**Searching over pressure for a target minimum direct gap in ScZnAlC2 (P-4m2)**

Using PBE in GPAW 26.7.0, I searched for the pressure that brings the minimum direct gap of ScZnAlC2 (P-4m2) to 0.48 eV, within 0.01 eV. Before these calculations, the crystal structures were relaxed with PBEsol. The available settings are 0, 4, 8 and 12 GPa. No runs are possible between or beyond these values.

At 0 GPa, the first run gave 0.60 eV.

Starting from the extreme setting gave a result above the target, so there was only one direction left to go. I moved to 4 GPa, and the result was 0.56 eV.

A linear estimate from the last two runs points to about 12.0 GPa. I used 12 GPa, the closest available setting, and it gave 0.48 eV.

Since this lies within the tolerance, no further runs were needed. The search took three runs in total.